This search looked for a crystal among 9 crystals of space group Pmc2_1 whose minimum optical phonon frequency came to 113.79 cm⁻¹ within 3.00 cm⁻¹, calculating each candidate in turn with PBE in VASP 6.6.1.

Earlier calculations had already given the volume per atom of every candidate. These values were as follows.

| candidate | volume per atom (Å³) |
|---|---|
| Pd2SiGe | 15.8 |
| PtIrSi2 | 14.9 |
| NiIrSi2 | 13.4 |
| Cu2IBr | 25.8 |
| CdZnS2 | 23.0 |
| Al2PN | 15.0 |
| TiPdSi2 | 14.9 |
| TiSiO4 | 19.5 |
| GaAlSb2 | 30.1 |

Since earlier results for crystals of space group Pmc2_1 had mostly paired a larger volume per atom with a lower minimum optical phonon frequency, this relation was used to pick the next candidate.

The first candidate, CdZnS2, gave a minimum optical phonon frequency of 45.47 cm⁻¹. Since the value was below the target, the search moved to a smaller volume per atom with NiIrSi2, at 13.4 Å³, which gave 115.51 cm⁻¹. This crystal met the tolerance, and the search stopped after two runs.